# Finding a crystal with a set minimum direct gap among crystals of space group P-1

We searched 8 crystals of space group P-1 for a minimum direct gap of 1.226 eV within 0.070 eV, running GLLB-SC in GPAW 26.7.0 on one candidate at a time. The structures had been relaxed beforehand with PBE+D3(BJ).

For guidance, the mean atomic mass was already available for every candidate, as listed.

```
candidate    mean atomic mass (u)
NbSe2Br2                    82.13
Re3Te2Se2Br                131.46
ReSeS                       99.08
As2S3                       49.20
P2S3                        31.63
TeI                        127.25
VAsO5                       29.41
MoTe4Br                    114.38
```

The choice was guided by earlier results for crystals of space group P-1: a higher mean atomic mass mostly went with a smaller minimum direct gap. First, ReSeS was calculated and gave 1.718 eV. This was too high, so the next candidate had a higher mean atomic mass: TeI, at 127.25 u. It gave 1.256 eV. This was the crystal the search had been looking for, found after two runs.